### Looking through crystals that contain indium for a suitable elastic constant C12

The question here is which of 10 crystals that contain indium has an elastic constant C12 of 39.6 GPa, within 5.0 GPa. The elastic constant C12 is calculated one candidate at a time with r2SCAN+rVV10 in the unnamed plane-wave code. The volume per atom of each candidate is already known from earlier calculations and is listed in the table below.

| candidate | volume per atom (Å³) |
|---|---|
| In2O3 (R-3) | 13.32 |
| YAlInN3 (P3m1) | 11.77 |
| In2SeS (P-3m1) | 27.95 |
| YScInN3 (P3m1) | 12.77 |
| In2AsP (P3m1) | 26.76 |
| InGe2BiS5 (P3m1) | 22.57 |
| YGaInN3 (P3m1) | 12.11 |
| InTe (P6_3/mmc) | 35.93 |
| In2S3 (R-3c) | 22.06 |
| In2SbP (P3m1) | 29.89 |

Earlier results for crystals that contain indium show that those with a larger volume per atom mostly have a lower value of the elastic constant C12. This was used to guide the choice of candidates.

For the first candidate, YAlInN3, the calculated elastic constant C12 is 150.8 GPa. The result lies above the target, so In2SbP is tried next, as its volume per atom is larger (29.89 Å³). It gives 40.9 GPa. This matches the target of 39.6 GPa within the tolerance, so the search among the crystals ends here.